## The minimum direct gap of Si2N2O (Cmc2_1) as a function of pressure

The aim of this series is to determine at which pressure the minimum direct gap of Si2N2O (Cmc2_1) reaches 5.06 eV, within 0.02 eV. Calculations with PBEsol in Quantum ESPRESSO are used to answer this. It should be noted that results can be obtained only at 0, 1.5, 3 and 6 GPa.

The initial run was made at 0 GPa and produced 4.95 eV. The starting setting was the most extreme one available. Its value fell short of the target. Settings on the far side do not exist, so the search moved the other way. With 1.5 GPa, the value is 5.05 eV. This value agrees with the target of 5.06 eV within the tolerance, and the search ends here.